The task is to find, among 10 crystals of space group P1, one with a shear modulus of 43.25 GPa within 2.00 GPa. Candidates are calculated one after another using MACE-MPA-0 in MACE.

The following table gives the volume per atom for each candidate, as found in earlier calculations.

| candidate | volume per atom (Å³) |
|---|---|
| Sc2TaNbO8 | 12.1 |
| KBa2Na3Sn2O8 | 16.8 |
| Si3SnO8 | 19.2 |
| Na3AgGe2S6 | 25.0 |
| MgTiS3 | 20.2 |
| CaZnCd2O4 | 15.9 |
| In4AsPO10 | 13.6 |
| Si3CO8 | 14.7 |
| Na8TeSeO10 | 12.7 |
| Na2Ga2Si3GeO12 | 11.2 |

To guide the choice, we rely on earlier results for crystals of space group P1: where the volume per atom is larger, the shear modulus is mostly lower. Our first candidate, MgTiS3, gives 27.43 GPa. The value lies below the target, and the next choice is therefore KBa2Na3Sn2O8, with a smaller volume per atom of 16.8 Å³. Its result is 30.04 GPa. Since the value is too low, we try In4AsPO10, whose volume per atom is smaller at 13.6 Å³. The result is 42.44 GPa. The target of 43.25 GPa is met within the tolerance, so this is the crystal we wanted.